### Finding the share of Si replaced by Sb that gives Ti3TaSi8 (Amm2) a desired distance to the site's neighbours

We next determine the share of Si replaced by Sb that gives Ti3TaSi8 (Amm2) a distance to the site's neighbours of 2.745 Å, within 0.006 Å, through a series of SevenNet-0 calculations in SevenNet 0.13.0. Runs are available at 0, 4.17, 6.25 and 12.5 % and at no other settings.

At 4.17 %, the starting point, the result is 2.734 Å. This is too low, and a single run does not tell us which way to go, so we made a second run at 0 %. It gives 2.606 Å. That step moved away from the target, so we turned around and tried 6.25 %, which yields 2.749 Å. This meets the target of 2.745 Å within the tolerance, which concludes the search.